Selection from crystals that contain silicon by effective hole mass

The search covers 16 crystals that contain silicon, with the aim of finding an effective hole mass of 2.2 mₑ (tolerance 0.1 mₑ). Candidates were calculated one after another with r2SCAN+rVV10 in VASP 6.6.1. The structures used in these calculations had previously been relaxed with r2SCAN.

The table below lists the band gap of each candidate as known from earlier calculations.

```
candidate      structure  band gap (eV)
ZrSiPb2O6           Amm2            2.7
HfSi3C4             P3m1            1.1
ZnSiO3              Imm2            3.2
ZrSi2GeO8           P3m1            4.7
HfSi2Ge4SnO16         Cm            2.9
HfSi2GeO8           P3m1            4.6
Cs2SiCl3F3          Fmm2            5.2
Cs2SiCl2F4        I4/mmm            6.1
CdCu2SiTe3Se          Cm            0.6
MgZnSi2As4           I-4            1.4
Y12SiO20             I23            3.4
ZnSiN2            Pna2_1            3.9
SiGe2SnO8           Pmmm            2.5
Si3Ge5SnPb            P1            0.5
SiGeSnO6              P1            3.7
TiSi2GeO8           P3m1            4.9
```

Among crystals that contain silicon, a larger band gap has mostly gone with a larger effective hole mass in earlier results, and the selection was made accordingly. First, HfSi2Ge4SnO16 was calculated. The result is 1.5 mₑ. The result is too low. The next candidate, ZnSiN2, has a larger band gap (3.9 eV) and gives 1.2 mₑ. ZnSiN2 moved the result away from the target. The band gap thus does not fully govern the outcome, and the search was continued. To raise the result, a candidate with a larger band gap was selected: Cs2SiCl3F3, with 5.2 eV. It gives 1.5 mₑ. This is below the target, so a crystal with a larger band gap was chosen next: Cs2SiCl2F4, whose band gap is 6.1 eV. It gives 2.2 mₑ. This crystal meets the criterion, and the search stops here.